### Determination of the strain along [11-20] under uniaxial stress at which AlN (NiAs type) attains a specified volume per atom

Calculations with PBEsol+D3 in SIESTA are carried out at several values of the strain along [11-20] under uniaxial stress until the volume per atom of AlN (NiAs type) lies within 0.01 Å³ of 8.48 Å³. Runs can be performed only at -0.75, 0, +0.75 and +1.5 %.

At +0.75 %, the starting point, the result is 8.50 Å³.
It is known that stretching a crystal usually gives it more volume. With the current value too high, the appropriate next setting is therefore 0 %, giving 8.45 Å³.
The search ends without a setting within the tolerance. Neighbouring settings 0 % and +0.75 % give results on either side of 8.48 Å³. Of these, +0.75 % is closer, with 8.50 Å³. Interpolating linearly places the target at about +0.45 %.